Using PET-OMat-S in UPET 0.3.1, calculate the mean nearest-neighbour distance of 16 crystals that contain titanium one by one until one comes to 1.93 Å within 0.03 Å. Before starting, the mean atomic mass of each crystal is available, as follows.

```
candidate             mean atomic mass (u)
HfTi3O8 (C2/m)                        37.5
Ti4Ta2CrAlC4 (P-6m2)                  56.7
HfTiO4 (Pmmm)                         48.4
Ti2TaRu3Ge3 (Amm2)                    88.6
TiTaW2 (P4/mmm)                      149.1
TiGaNiRu (P4mm)                       69.3
BaTi2SnS6 (P4/mmm)                    54.4
TiMnO3 (R3c)                          30.2
HfTi3Al2C2 (P3m1)                     50.0
Ti2Al3NiRu4 (P4mm)                    64.0
TiIr3 (Cu3Au type)                   156.1
TiIrO3 (R-3)                          57.6
TiSe (Pnma)                           63.4
ZrTiN2 (P-6m2)                        41.8
HfTiGa4 (Pmmm)                        84.2
Ti3CoSi4 (Pm)                         39.4
```

Past results for crystals that contain titanium: where the mean atomic mass is higher, the mean nearest-neighbour distance is mostly larger too. Choosing candidates on that basis. For ZrTiN2, taken first, the calculated mean nearest-neighbour distance is 2.20 Å. That is above the target. Moved to a lower mean atomic mass with TiMnO3, at 30.2 u. Result: 1.92 Å. This is the crystal sought (target 1.93 Å). Search stopped after two runs.